**Finding the biaxial strain in the (001) plane that gives Ti6AlNi (Pm-3) the wanted strain normal to the plane**

At which biaxial strain in the (001) plane does the strain normal to the plane of Ti6AlNi (Pm-3) reach 0.757 %, within 0.070 %? We answer this with calculations using PET-OMAD-S in UPET 0.3.1. Only the settings -1, -0.5, +0.5 and +1 % can be used for the runs, so we have to pick from this list.

The calculation at +0.5 % comes first and gives -0.368 %. The value so far is too low. Since a crystal that is stretched in a plane usually gets thinner across it, the next run uses -0.5 %, and it gives 0.368 %. A linear estimate based on the last two runs points to about -1.03 %. At -1 %, the nearest available setting, the result is 0.746 %. That is close enough to the target of 0.757 %, so the search stops here after three runs.